**The share of Zr replaced by Hf that gives ZrSe2 (Pca2_1) a chosen lattice parameter c**

For ZrSe2 (Pca2_1), the lattice parameter c depends on share of Zr replaced by Hf. The aim is a value of 6.4752 Å, within 0.0010 Å. The calculations are done with r2SCAN in VASP. The settings at which a calculation may be performed are restricted to 0, 25, 50, 75 and 100 %.

The first run is at 0 %. It gives 6.4832 Å.

An end setting was tried first, and the value was too high. The remaining settings all lie on one side of it. Next comes 25 %, which gives 6.4759 Å.

The target is met within the tolerance. That ends the search after two runs.